# Screening crystals of three elements for a target maximum zone-centre phonon frequency without LO shift

Which of 11 crystals of three elements has a maximum zone-centre phonon frequency without LO shift within 10.0 cm⁻¹ of 607.8 cm⁻¹? Candidates are calculated one by one with MACE-MPA-0 in MACE. The table lists the mean nearest-neighbour distance of each candidate, taken from earlier calculations.

```
candidate,structure,mean nearest-neighbour distance (Å)
KInS2,I4/mcm,2.74
Ru2AsP,Pmc2_1,2.33
Al3Pt4Ir,P3m1,2.55
TaVCo4,F-43m,2.48
MgMoO4,I4_1/amd,1.84
WMoN2,P6_3/mmc,2.16
Ti3PtSi4,Pm,2.46
TiVC2,P4/mmm,2.12
FeCoPd2,I-4m2,2.68
In3Ni3Sn2,Pmm2,2.55
NaInO,P-42m,2.20
```

The candidates are crystals of three elements. For such crystals of three elements, earlier results link a larger mean nearest-neighbour distance with a lower maximum zone-centre phonon frequency without LO shift in most cases. The choice relies on this link.

The search starts with In3Ni3Sn2, which gives 274.7 cm⁻¹. Since the value is below the target, a crystal with a smaller mean nearest-neighbour distance is chosen next. This is TiVC2 (2.12 Å), which gives 606.6 cm⁻¹. This crystal is the one that was looked for, and the search ends here.